The aim is the share of Se replaced by Te at which Zn3HgSe4 (Cm) has a lattice parameter b of 4.11 Å (tolerance 0.02 Å). Runs were done with r2SCAN in VASP. There are no runs outside 0, 25, 50, 75 and 100 %, so intermediate settings cannot be checked.

First run, at 100 %: 4.38 Å. Too high at the extreme setting means the remaining settings are all on one side. The next run uses 50 % and returns 4.23 Å. A straight line through the last two runs hits the target at about 10 %. The nearest available setting is 0 %, which gives 4.08 Å. Between 0 % and 50 % the value crosses the target, so 25 % comes next. It gives 4.16 Å. No setting hits the target. 0 % and 25 % are neighbours and bracket 4.11 Å, but neither result is within the tolerance. The closest is 0 %, at 4.08 Å. Linear interpolation between the two puts the target at about 9 %.